For KI (CsCl type), I need the biaxial strain in the (001) plane that brings the minimum direct gap to 3.432 eV, within 0.020 eV. The runs use PBEsol in FLEUR MaX-R8.1. Structural relaxation was done separately, with PBE. I can only run the calculation at 0, +1, +2 and +3 %.

The first run, at 0 %, gives 3.499 eV. Since the first run sat at an extreme setting and gave too high a value, only one direction is left to search. The next run used +2 %. It gave 3.292 eV. The last two points, joined by a straight line, put the target near +0.6 %. Closest available: +1 %. It gives 3.394 eV. I found no setting within the tolerance. Between the neighbours 0 % and +1 % the result passes 3.432 eV, at about +0.6 % if I draw a straight line. The nearer of the two is +1 %, with 3.394 eV.